## Search among crystals of the Cu3Au type that contain gold for a target minimum optical phonon frequency

Which of 11 crystals of the Cu3Au type that contain gold has a minimum optical phonon frequency of 127.75 cm⁻¹, within 3.00 cm⁻¹? The minimum optical phonon frequency is calculated for one candidate at a time with PBEsol in VASP. Earlier calculations give the bulk modulus of each candidate:

| candidate | bulk modulus (GPa) |
|---|---|
| LiAu3 | 130.5 |
| InAu3 | 142.0 |
| Ni3Au | 209.1 |
| AgAu3 | 160.8 |
| AuPt3 | 257.9 |
| GaAu3 | 147.6 |
| Cu3Au | 169.1 |
| CuAu3 | 173.0 |
| NiAu3 | 184.0 |
| AuPd3 | 197.8 |
| Au3Pd | 182.9 |

Trend from earlier results, limited to crystals of the Cu3Au type that contain gold: higher bulk modulus, mostly higher minimum optical phonon frequency. Candidates are picked accordingly. For Ni3Au, the first candidate, the minimum optical phonon frequency comes out as 141.50 cm⁻¹. This is too high, so the next candidate has a lower bulk modulus: AuPd3, with 197.8 GPa. It gives 129.07 cm⁻¹. It matches the target of 127.75 cm⁻¹. Search complete after two runs.